We look for the biaxial strain in the (001) plane that brings the minimum direct gap of Na2SO4 (Fddd) to 5.096 eV, within 0.020 eV, using RPBE calculations in VASP. All calculations use structures relaxed earlier with PBEsol. The accessible settings are limited to 0, +1.5, +3 and +4.5 %.

The search starts at 0 %, which gives 5.446 eV.
With the first run at the edge of the range already too high, the remaining candidates all lie on one side. The next is +1.5 %, with 5.323 eV.
The last two runs give a linear estimate of about +4.3 %. At +4.5 %, the nearest available setting, the result is 5.103 eV.
The result is close enough to 5.096 eV, and the search is complete after three runs.